**A target minimum direct gap among crystals of space group P6_3mc that contain tellurium**

Problem: which of 10 crystals of space group P6_3mc that contain tellurium has a minimum direct gap of 1.7 eV, within 0.1 eV? The minimum direct gap is calculated with PBE in GPAW, one candidate at a time. The mean atomic mass is already known for each candidate and is listed below.

\begin{tabular}{lr}
\hline
candidate & mean atomic mass (u) \\
\hline
ZnSnTe2 & 109.82 \\
Zn3Te2Se & 88.39 \\
Mg3Te2Se & 67.85 \\
K6CdTe4 & 77.95 \\
K6HgTe4 & 85.96 \\
ZnCdTe2 & 108.25 \\
MgHgTe2 & 120.02 \\
K6MgTe4 & 69.94 \\
Cd3Te2Se & 111.90 \\
K6ZnTe4 & 73.67 \\
\hline
\end{tabular}

Among crystals of space group P6_3mc that contain tellurium, a higher mean atomic mass has mostly gone with a smaller minimum direct gap in earlier results. The search uses this as a guide. We start with Zn3Te2Se. The result is 0.6 eV. The value is below the target. The next candidate, Mg3Te2Se, has a lower mean atomic mass of 67.85 u and yields 1.9 eV. The linear estimate from the last two results is a mean atomic mass of about 71.01 u. The closest remaining candidate is K6MgTe4, at 69.94 u, which gives 2.0 eV. The rule of thumb fails for K6MgTe4, whose result moved away from the target. So the mean atomic mass is not sufficient as a guide, and the search proceeds. To lower the result, K6ZnTe4 is taken next, with a higher mean atomic mass of 73.67 u. It gives 1.6 eV. The tolerance is met, and the search ends with this crystal.